The question is which pressure brings the minimum direct gap of LiBr (rock salt) to 7.911 eV, within 0.040 eV. Calculations with G0W0@PBE in ABINIT answer it. Structure relaxation used a different method: r2SCAN. The set of possible settings is limited to 0, 1.5, 3 and 6 GPa.

Starting at 0 GPa yields 7.172 eV. The first setting lay at the edge of the range. The resulting value was too low. The search could only continue in one direction. It continued with 1.5 GPa. The value there is 7.371 eV. The linear estimate from the last two runs is about 5.6 GPa. The closest setting on offer is 6 GPa. The result is 7.930 eV. The value falls inside the tolerance. The search took three runs in all.